For ZnCdO2 (P4/mmm), we search for the strain along [001] under uniaxial stress that yields a mean nearest-neighbour distance of 2.2461 Å within 0.0020 Å, running PBEsol calculations in the unnamed plane-wave code. Runs are available at 0, +1.2, +2.4 and +3.6 % and at no other settings.

We begin at +3.6 % and obtain 2.2328 Å.

The initial run, at the extreme setting, undershoots. Since nothing lies further out, the search continues inward with +2.4 %, which returns 2.2408 Å.

A linear estimate places the target at about +1.6 %. Taking the nearest available setting, +1.2 %, we obtain 2.2495 Å.

The neighbouring settings +1.2 % and +2.4 % give results on either side of 2.2461 Å, but neither falls within the tolerance. The closer of the two is +1.2 %, with 2.2495 Å. A straight line between the two results reaches the target at about +1.7 %.